### Finding the biaxial strain in the (0001) plane that gives KSrCO3F (P-6m2) a chosen minimum direct gap

Runs with WC in PySCF are used to find the biaxial strain in the (0001) plane that brings the minimum direct gap of KSrCO3F (P-6m2) to 4.460 eV, within 0.005 eV. The crystal structures come from an earlier relaxation with PBEsol. Calculations are available only at -3, -2, -1 and 0 %.

A first run at 0 % yields 4.419 eV. Too low at the end of the range: the first run leaves only one side to search. Running -2 % next gives 4.496 eV.

A linear estimate from the last two runs puts the target near -1.1 %. The closest available setting is -1 %, which gives 4.461 eV. This is within the tolerance, so the search ends after three runs.